### Finding the share of Sb replaced by Bi that gives Sb2Te2Se (R-3m) a target lattice parameter a

Using HSE06+D3 in VASP 6.6.1, the share of Sb replaced by Bi was adjusted from run to run to bring the lattice parameter a of Sb2Te2Se (R-3m) to 7.433 Å, within 0.010 Å. The available settings are limited to 0, 25, 50, 75 and 100 %.

A first calculation at 75 % returns 7.389 Å.

The value is below the target. With only one point the direction is unclear, so 50 % is tried next, giving 7.344 Å.

From a linear estimate the target should lie at roughly 99 %. The run is made at 100 %, the closest available setting, and returns 7.431 Å.

This meets the target within the tolerance, and the search finished after three runs.